The question is which biaxial strain in the (0001) plane brings the density of Hf4C3N (R-3m) to 13.08 g/cm³, within 0.01 g/cm³. Calculations with PET-OMAD-S in UPET answer it. The available settings are -0.5, 0, +0.5 and +1 %. No others can be run.

The first run, at -0.5 %, gives 13.25 g/cm³. So far the result is too high. Since stretching a crystal usually lowers its density, the next setting is 0 %. It gave 13.16 g/cm³. Fitting a straight line to the last two points puts the target at about +0.44 %. The run at +0.5 %, the nearest option, gives 13.08 g/cm³. This is close enough to 13.08 g/cm³. The search is complete.